Finding the share of Cu replaced by Ag that gives AlNiCu3 (Cm) a chosen lattice parameter b

I tried to determine the share of Cu replaced by Ag at which AlNiCu3 (Cm) reaches a lattice parameter b of 2.7076 Å, allowing a deviation of 0.0100 Å. All runs were done with PBEsol in VASP. Runs were possible only at 0, 33.3, 50, 83.3 and 100 %, so I had to choose from these values.

For a starting point I chose 0 %. This gave 2.6020 Å. Since I had started at one end of the range and the result was too low, I could only move in one direction. I chose 50 % next, and it gave 2.7672 Å.

From a linear estimate based on the last two runs, the target should be at about 32 %. I ran the closest available setting, 33.3 %, and got 2.7125 Å. That is close enough to the target of 2.7076 Å, and the search ended after three runs.

All of the runs from this section are summarised below in the order they were made.

| share replaced (%) | b (Å) |
|---|---|
| 0 | 2.6020 |
| 50 | 2.7672 |
| 33.3 | 2.7125 |